**Working out the share of In replaced by Al needed for a given lattice parameter a in InSe (rock salt)**

What we set out to find was the share of In replaced by Al that brought the lattice parameter a of InSe (rock salt) to 5.7817 Å within 0.0200 Å, using r2SCAN calculations in VASP. Only the settings 0, 25, 50, 75 and 100 % are admissible for the calculations.

The first run, at 50 %, gave 5.6802 Å. The value so far was too low. One point could not tell us the direction, so a second run at 75 % was needed, and it gave 5.5682 Å.

We drew a straight line through the last two points, which hit the target near 27 %. We ran at 25 %, the closest setting we had, and got 5.7824 Å. So we had hit the target within the tolerance and stopped.